# Adjustment of the share of Pb replaced by Sn to reach a chosen Poisson's ratio for LaPb3 (Cu3Au type)

At what share of Pb replaced by Sn does the Poisson's ratio of LaPb3 (Cu3Au type) reach 0.2898, to within 0.0010? This is answered with a series of PBEsol calculations in VASP 6.6.1. Runs are possible at 0, 33.3, 66.7 and 100 % and at no other setting.

The search begins with a run at 100 %. The result is 0.2804. With the first run at the limit of the range giving too low a value, the remaining settings all lie on one side of it. Of these, 66.7 % is taken next. The result is 0.2904. With this value inside the tolerance, the workflow finishes. By interpolation, the setting giving exactly 0.2898 is about 68.7 %.